For GeTe (R3m), the pressure is sought that gives a volume per atom of 26.623 Å³, with a tolerance of 0.100 Å³. All runs use PBE in VASP. Only the settings 0, 1, 2 and 4 GPa are available for the calculations.

An initial run at 0 GPa returns 28.151 Å³.

The current result is too high. It is known that pressure lowers the volume per atom, so the search moves to 1 GPa, where the value is 27.349 Å³.

A straight line through the last two runs reaches the target at about 1.9 GPa. The nearest available setting is 2 GPa, which gives 26.689 Å³.

The value is within the tolerance, which ends the search after three runs.